We look for a crystal with a Young's modulus of 142.9 GPa, within 10.0 GPa, among 12 crystals that contain molybdenum. Each candidate is calculated separately with PET-OMat-S, using UPET 0.3.1. Previous calculations supply the formation energy of all candidates, as shown in the table below.

| candidate | structure | formation energy (eV/atom) |
|---|---|---|
| W5MoN6 | P-6m2 | −0.2455 |
| Co2NiMo2Si4 | P3m1 | −0.1644 |
| ZrNb2MoN4 | P3m1 | −0.9017 |
| CoNiMo6 | Pm-3 | 0.0441 |
| TaAlW2Mo4 | R-3m | −0.0676 |
| PdMoGe2 | P2_1 | −0.2012 |
| MoSiC2 | P-4m2 | 0.3603 |
| Hf2CrMoN4 | P4mm | −1.0836 |
| W5Mo2 | Fmmm | −0.0047 |
| Ta2WMo3 | P4/mmm | −0.1495 |
| CrMo3N4 | P2/m | −0.4876 |
| VMoSi4 | Cmmm | −0.4528 |

Among crystals that contain molybdenum, a higher formation energy has mostly gone together with a lower Young's modulus in earlier results, and the search uses this as a guide.

For Hf2CrMoN4, the first candidate, the result is 279.2 GPa. The result lies above the target, so the next choice is CrMo3N4, with a higher formation energy of −0.4876 eV/atom. This gives 506.7 GPa. Against the rule of thumb, CrMo3N4 gave a value further from the target. The formation energy alone does not decide the outcome, and the search goes on. Since the last result is too high, MoSiC2 is chosen next for its higher formation energy of 0.3603 eV/atom. The calculation gives 150.0 GPa. The result falls within the tolerance, so this crystal is the one sought, found after three runs.